We sought, among 11 indium-doped crystals, a crystal with a change in volume per atom of −0.435 % to within 0.100 %. Candidates were calculated one after another with SevenNet-0 using SevenNet. Values of the distance to the site's neighbours from earlier calculations are collected for all candidates in the following table.

| candidate | crystal structure | defect | mean distance to neighbours (Å) |
|---|---|---|---|
| Ru4Si3Ge | R3 | In-doped, cell of 32 atoms | 2.8411 |
| CoNiRuGe6 | P3m1 | In-doped, cell of 36 atoms | 2.8795 |
| MgCuO2 | P2_1/m | In-doped, cell of 32 atoms | 2.1488 |
| W2MoN3 | P3m1 | In-doped, cell of 48 atoms | 2.1628 |
| Si3Ge2SnC2 | P3m1 | In-doped, cell of 32 atoms | 2.3998 |
| MgCdS2 | R-3m | In-doped, cell of 28 atoms | 2.7321 |
| Mg2ZnO3 | C2/c | In-doped, cell of 36 atoms | 2.2173 |
| ZnO | P4_2/mnm | In-doped, cell of 32 atoms | 2.1246 |
| GeSn2Te2Se | P3m1 | In-doped, cell of 24 atoms | 3.1885 |
| Ni2Ge | P6_3/mmc | In-doped, cell of 36 atoms | 2.6373 |
| AgGaS2 | I-42d | In-doped, cell of 32 atoms | 2.4938 |

Earlier results for indium-doped crystals show that those with a larger distance to the site's neighbours mostly have a smaller change in volume per atom. This trend was used to guide the choice among the candidates.

For In-doped W2MoN3, the first candidate, the calculation yields 1.296 %. With the value above the target, the search moved to In-doped Ni2Ge, a crystal with a larger distance to the site's neighbours (2.6373 Å), which gives 1.517 %. Contrary to the rule of thumb, the result for In-doped Ni2Ge moved away from the target, indicating that the distance to the site's neighbours is not the only factor. As the result exceeds the target, we turned to a crystal with a larger distance to the site's neighbours, namely In-doped GeSn2Te2Se (3.1885 Å), which yields −0.495 %. The result lies within the tolerance, and this crystal is therefore the one sought.